The target is a longitudinal speed of sound of 7.365 km/s for ScN (rock salt), with a tolerance of 0.100 km/s, and the setting to be varied is the share of Sc replaced by Y. The calculations are done with PET-MAD-S 1.6 in UPET 0.3.1. It should be kept in mind that the runs are restricted to the settings 0, 25, 50, 75 and 100 %.

As a starting point, a run at 75 % yields 7.663 km/s. The value lies above the target. Since one run alone does not indicate the direction to take, a second calculation is done at 50 %, which gives 8.187 km/s.

A linear estimate from the last two points puts the target at roughly 89 %. The next run is therefore made at 100 %, the nearest available setting, and gives 7.316 km/s. This is within the tolerance, and the search ends here after three runs.